Aim: find the biaxial strain in the (0001) plane at which Si3Ge4 (R3m) has a volume per atom of 20.31 Å³, within 0.06 Å³. Method: PBEsol, run in VASP 6.6.1. Runs are possible only at -3.6, -2.4, -1.2 and 0 %.

At -2.4 %, the first calculation gives 20.66 Å³.

-3.6 % is tried next because the value so far is too high and stretching a crystal usually gives it more volume. The result is 20.28 Å³. That is within the tolerance, so the search ends here.